### Searching crystals that contain aluminium for a wanted minimum direct gap

We looked for a crystal among 13 crystals that contain aluminium whose minimum direct gap is 4.1 eV, with a tolerance of 0.1 eV. Each candidate was calculated in turn with PBEsol in VASP. Here are the mean nearest-neighbour distances of all the candidates, as found in earlier calculations.

| candidate | mean nearest-neighbour distance (Å) |
|---|---|
| ScAl3In2N6 (P3m1) | 1.972 |
| AlTlF4 (C2/c) | 1.947 |
| HfAlAu (half-Heusler) | 2.689 |
| Al3Sb2As (P3m1) | 2.564 |
| ScAl2GaO6 (Imm2) | 1.880 |
| Al4GaAs2P3 (R3m) | 2.389 |
| Al4Sb2AsP (R3m) | 2.499 |
| AlBP2 (R3m) | 2.076 |
| LuAlN2 (P4/mmm) | 2.227 |
| Al7BN8 (Cm) | 1.791 |
| ZnAl2Se4 (I-4) | 2.414 |
| Al4GaN5 (Imm2) | 1.897 |
| Al2Hg3S6 (R3) | 2.339 |

Previous results for crystals that contain aluminium suggest that the mean nearest-neighbour distance and the minimum direct gap tend to move in opposite directions: a larger mean nearest-neighbour distance mostly means a smaller minimum direct gap. We let this guide our choice.

First we calculated Al3Sb2As: 0.4 eV. That falls short of the target. Moving to a smaller mean nearest-neighbour distance, we tried Al7BN8 at 1.791 Å, which gives 4.1 eV. Since this is within the tolerance of the target, we can stop here.